# Biaxial strain in the (001) plane required for a given volume per atom of Cs2Sn2Br3Cl3 (Pmm2)

The question is which biaxial strain in the (001) plane gives Cs2Sn2Br3Cl3 (Pmm2) a volume per atom of 35.5 Å³, allowing 0.1 Å³. It is settled by PBEsol calculations in VASP. The data cover the settings -2.4, -1.2, 0, +1.2 and +2.4 % and no others.

A first calculation at 0 % returns 35.9 Å³. At this point the value is too high. From physics, stretching a crystal usually gives it more volume, so -1.2 % comes next, with a result of 35.5 Å³. That result meets the target of 35.5 Å³ within the tolerance, so no further runs are needed.